Reaching a chosen lattice parameter a in ZnO (zinc blende) by adjusting share of Zn replaced by Cd

At which share of Zn replaced by Cd does the lattice parameter a of ZnO (zinc blende) reach 5.01 Å, within 0.03 Å? To answer this, calculations with PBE in SIESTA are run at several settings. A run is possible at each of 0, 25, 50, 75 and 100 %, and these are the only settings we can use.

A first calculation at 100 % returns 5.16 Å. An extreme setting was used for the first run, and the value it produced is too high. This leaves settings on one side only, and the natural next step is 50 %. That run gives 4.89 Å. From the last two points, a straight line hits the target at about 72 %. Running at 75 %, as close as the settings allow, yields 5.02 Å. That is within the tolerance around the target of 5.01 Å, which brings the search to an end.